Which of 14 films that contain silicon has an ionisation energy of 5.42 eV, within 0.20 eV? The ionisation energy is determined for one candidate at a time with VASP using LDA. Before these calculations, all structures were relaxed using r2SCAN.

Previous calculations have established the band gap for each candidate, and the table that follows gathers these results.

```
candidate	crystal structure	film	band gap (eV)
MgGa2SiN4(100)	I-42m	11.4 Å	0.20
ThSiO4(100)	I4_1/amd	10.7 Å	4.27
Si3Sn(100)	P2/m	11.4 Å, H-capped	0.47
SiO2(100)	rutile	10.5 Å	4.70
GeSiC2(100)	P-4m2	4.7 Å, H-capped	2.63
SiGe2(101)	I4_1/amd	7.7 Å, H-capped	1.16
MgSiN2(11-20)	R-3m	5.7 Å	2.24
Si2Ge(100)	Imm2	7.8 Å, H-capped	1.10
TiSiC2(11-20)	P3m1	9.7 Å	0.89
HfSiO4(110)	I4_1/amd	9.3 Å	4.37
SiGe(100)	Iba2	6.8 Å, H-capped	0.60
SnSiO4(110)	C222_1	15.4 Å	2.56
SiGe3(11-20)	R3m	9.9 Å, H-capped	0.83
Si3Ge2C(11-20)	P3m1	3.6 Å	0.61
```

Among films that contain silicon, earlier results indicate that a larger band gap mostly goes together with a higher ionisation energy, which served as a guide in selecting the next candidate. SiGe2(101) is taken as the first candidate and yields 4.63 eV. Since the target is undershot, the next candidate is MgSiN2(11-20), whose band gap is larger at 2.24 eV, and it returns 4.97 eV. The value lies below the target, which points to a candidate whose band gap is larger. For GeSiC2(100), with 2.63 eV, the result is 5.05 eV. A straight line through the last two results puts the target at a band gap of about 4.43 eV. Of the remaining candidates, HfSiO4(110) comes nearest with 4.37 eV, and it gives 8.19 eV. Because the last value is too high, ThSiO4(100) is chosen next for its smaller band gap of 4.27 eV, yielding 7.16 eV. In this case the search was unsuccessful. Its guiding rule and the data gathered indicate that the wanted crystal would have a band gap between 2.63 eV and 4.27 eV. Because no untested candidate lies within that interval, the search stopped at this point, with GeSiC2(100)'s value of 5.05 eV as the nearest result.